The aim here is to find the biaxial strain in the (0001) plane at which the density of Al2GaInSe6 (R3) reaches 5.121 g/cm³, to within 0.010 g/cm³. This was done with calculations using PBE in VASP. In practice, runs were possible at the following settings and no others: -1.2, 0, +1.2 and +2.4 %.

A first run was made at 0 %, and the result is 5.199 g/cm³.

It is known that stretching a crystal usually lowers its density. As the result up to this point was too high, this pointed towards +1.2 %, which gave 5.118 g/cm³. This lies close enough to the target of 5.121 g/cm³, and the search was therefore stopped after two runs.